Question: which of 11 crystals of space group I-4m2 has a band gap of 1.882 eV, within 0.100 eV? The band gap is calculated for one candidate at a time, with HSE06 in VASP 6.6.1. Geometries come from an earlier relaxation with PBEsol.

The mean atomic mass, already known, is listed for each candidate:

```
candidate	mean atomic mass (u)
Ga2AgAsSe2	80.03
Ga2InSbAs2	87.64
GaIn2As2P	80.03
Ga4InAs5	76.83
TaAlO4	45.32
Al3As2P	43.63
TiSiSn2O8	36.78
HfSi2GeO8	36.27
AlIn2Sb2As	95.84
Ga2InN3	49.38
TiGeO4	30.75
```

Guide for the choice: in earlier results for crystals of space group I-4m2, a higher mean atomic mass mostly comes with a smaller band gap. For Ga4InAs5, taken first, the band gap is 1.073 eV. The result lies below the target. The next candidate therefore has a lower mean atomic mass: Ga2InN3, at 49.38 u, which gives 1.849 eV. This is the crystal that was looked for, so the search stops here.